## Target maximum zone-centre phonon frequency without LO shift in crystals of the CsCl type

Target: a maximum zone-centre phonon frequency without LO shift of 194 cm⁻¹, within 6 cm⁻¹. Candidates: 12 crystals of the CsCl type. Method: SevenNet-l3i5 in SevenNet, one candidate at a time.

For each candidate, the mean nearest-neighbour distance is known from earlier calculations. The table shows these values.

| candidate | mean nearest-neighbour distance (Å) |
|---|---|
| TaMo | 2.8014 |
| AlCo | 2.4721 |
| MnZn | 2.5986 |
| AlIr | 2.6128 |
| MnPd | 2.7085 |
| AlPt | 2.6767 |
| AlNi | 2.4996 |
| TiFe | 2.5597 |
| ZnAu | 2.7651 |
| NiMo | 2.5988 |
| MnPt | 2.7084 |
| SrHg | 3.4836 |

Earlier results for crystals of the CsCl type show that those with a larger mean nearest-neighbour distance mostly have a lower maximum zone-centre phonon frequency without LO shift. This guides the choice. The first candidate is ZnAu. Its maximum zone-centre phonon frequency without LO shift comes out as 125 cm⁻¹. The result is below the target. Next is AlNi, whose mean nearest-neighbour distance is smaller, at 2.4996 Å. It gives 275 cm⁻¹. The last two results give a linear estimate: a mean nearest-neighbour distance of about 2.6430 Å. Of the candidates left, AlIr is closest, at 2.6128 Å. It gives 258 cm⁻¹. This is too high. So a crystal with a larger mean nearest-neighbour distance is next: MnPd, with 2.7085 Å. It gives 132 cm⁻¹. A straight line through the last two results puts the target at a mean nearest-neighbour distance of about 2.6614 Å. Among those left, AlPt comes nearest (2.6767 Å). It gives 195 cm⁻¹. This crystal is the match. The search took five runs.